Finding, among crystals of space group R-3, a crystal that meets a required Young's modulus

Among 8 crystals of space group R-3, we look for one whose Young's modulus comes to 102 GPa within 7 GPa, calculating the Young's modulus with PBEsol in CP2K 2026.2 for one candidate after another. The table below gives the volume per atom of every candidate, taken from earlier calculations.

```
candidate  volume per atom (Å³)
CaSnO3                   13.795
Al3InO6                  10.648
AlGaSe3                  21.332
Al3GaO6                   9.565
CdSnO3                   13.365
AlGaS3                   17.752
PdSnBr6                  28.543
CaHgC2O6                 12.425
```

Earlier results for crystals of space group R-3 show that those with a larger volume per atom mostly have a lower Young's modulus. This guides the choice among the candidates. Taking Al3GaO6 as the first candidate, we obtain a Young's modulus of 270 GPa. This is too high, so a crystal with a larger volume per atom comes next: AlGaSe3, whose volume per atom is 21.332 Å³. It gives 61 GPa. A linear estimate through the last two points gives a volume per atom of about 19.024 Å³ for the target. The remaining candidate closest to this is AlGaS3, with 17.752 Å³, and the calculation gives 101 GPa. This meets the target 102 GPa within the tolerance, and the search among the crystals concludes after three runs.